**Finding the strain along [100] under uniaxial stress that gives Ga2O3 (C2/m) a chosen density**

For Ga2O3 (C2/m), we search for the strain along [100] under uniaxial stress at which the density equals 5.699 g/cm³ within 0.004 g/cm³. All runs use PBE in VASP. The set of possible settings consists of -2, -1, 0, +1 and +2 % and nothing in between.

We start at 0 % and obtain 5.657 g/cm³. We know that stretching a crystal usually lowers its density. With the current value too low, this points to -1 %, which yields 5.679 g/cm³. A straight line through the last two runs reaches the target at about -1.9 %. The nearest available setting, -2 %, gives 5.701 g/cm³. The search ends at -2 %, where the value of 5.701 g/cm³ meets the target, after three runs.